The formation energy should be −1.790 eV/atom, within 0.100 eV/atom. Candidates: 10 crystals of four elements, calculated in turn with LDA in GPAW 26.7.0.

Known mean atomic mass of each candidate:

```
candidate,structure,mean atomic mass (u)
ZnCdTeSe,P3m1,96.1
Na2MgZnAs2,P-4m2,47.6
TaNb2Ru2W,P4mm,125.5
Hf2TaWO8,Cmmm,70.8
MgZn2CdO4,P4/mmm,41.4
KLaTi2O6,Fm-3m,37.0
SnPbSeC,P3m1,104.2
TaMoSb2Cl2,P-6m2,98.6
AlIn5Sb5P,Cm,103.4
LiGa2AgSe4,I-4,71.3
```

In earlier results for crystals of four elements, mean atomic mass and formation energy mostly rise together: a higher mean atomic mass goes with a higher formation energy. The next candidate is chosen on that basis.

Run 1, SnPbSeC: 0.568 eV/atom.

Too high, so a crystal with a lower mean atomic mass is next: Na2MgZnAs2 (mean atomic mass 47.6 u). It gives −0.537 eV/atom.

Too high. KLaTi2O6, whose mean atomic mass is 37.0 u, is lower in mean atomic mass and gives −3.380 eV/atom.

A straight line through the last two results puts the target at a mean atomic mass of about 42.9 u. Nearest remaining: MgZn2CdO4 (41.4 u), which gives −1.798 eV/atom.

This crystal meets the target within the tolerance. The search stops here.